This exercise looks for a mean nearest-neighbour distance of 2.03 Å, within 0.03 Å, among 13 crystals that contain magnesium. Candidates are run one after the other with RPBE in SIESTA 5.4.2. The mean atomic mass needs no new calculation. Its values for all candidates are:

```
candidate     structure  mean atomic mass (u)
MgZrF6            Fm-3m                 28.69
Mg2ZnCdSe4         P4mm                 67.79
MgCdS2             P3m1                 50.21
MgCdTe2            P3m1                 97.98
MgCdSe2            P3m1                 73.66
Mg4Se3S             R3m                 45.77
Mg2Zn2SeS3           Pm                 44.32
Mg2AlIn3S8         R-3m                 48.32
Y6MgAg            P-6m2                 83.20
MgAlInS4           Imma                 42.05
Mg2Zn3Cd2Se7        R3m                 73.03
SrMgHfTiO6         Pmmm                 43.43
MgZnO2             P3m1                 30.42
```

For crystals that contain magnesium, earlier results link a higher mean atomic mass to a larger mean nearest-neighbour distance in most cases. The choice of candidates follows this rule. Starting with Mg2Zn2SeS3, we get 2.45 Å. The result exceeds the target. We pick a crystal with a lower mean atomic mass, MgZrF6 at 28.69 u, and obtain 2.04 Å. The search ends with this crystal, which meets the target after two runs.